The thickness of a film with (111) faces at which Fe (bcc) has a work function of 3.813 eV (tolerance 0.007 eV) is determined from a series of RPBE calculations with GPAW. Structures: relaxed with PBEsol prior to the calculations reported here. Calculations are available only at 4, 4.8, 5.6 and 6.4 Å.

Run 1: 5.6 Å, result 3.879 eV. This is too high. The direction of the dependence is not yet known, so a second run is made at 6.4 Å. It gives 3.902 eV. The change went against the target, so the next setting, 4.8 Å, lies on the other side. It gives 3.818 eV. This meets the target within the tolerance. No further runs were made.